# Finding the strain along [001] under uniaxial stress that gives FeWO4 (P2/c) a chosen transverse strain

The aim is to find the strain along [001] under uniaxial stress at which the transverse strain of FeWO4 (P2/c) reaches 0.6 %, within 0.1 %. Calculations with PBE in VASP 6.6.1 answer this. Only the settings -1.6, -0.8, +0.8 and +1.6 % are accessible in the calculations.

The first run, at -0.8 %, gives 0.2 %.
It is known that a crystal that is stretched in one direction usually shrinks across it. With the current value too low, this fixes the side on which the next setting lies. The run at -1.6 % gave 0.5 %.
This value is within the tolerance. The search ends after two runs.